Searching single layers for a given electron affinity

Goal: an electron affinity of 5.25 eV, with a tolerance of 0.09 eV. Candidates: 12 single layers. Method: PBE+rVV10L in VASP, one crystal per run. Below, the band gap of each candidate, taken from earlier calculations.

| candidate | band gap (eV) |
|---|---|
| InS | 1.8 |
| ZrSe2 | 0.4 |
| MoSe2 | 1.5 |
| Sn2SeS | 0.9 |
| WTe2 | 1.1 |
| ZrTiPtS6 | 0.9 |
| TiSe2 | 0.5 |
| MoS2 | 1.7 |
| Bi2Te3 | 1.0 |
| BiSbTe3 | 0.8 |
| TiS2 | 0.7 |
| ZrTiSnS6 | 0.5 |

Earlier results for single layers show that a larger band gap mostly goes with a smaller electron affinity. This guides the choice.

1. The first candidate is MoSe2. Its electron affinity comes out as 3.84 eV.
2. Below target, so BiSbTe3 is chosen for its smaller band gap of 0.8 eV. It yields 4.42 eV.
3. To bring the value up, the next candidate has a smaller band gap: ZrSe2 (0.4 eV). It returns 5.17 eV.

That matches 5.25 eV within the tolerance, so this is the crystal.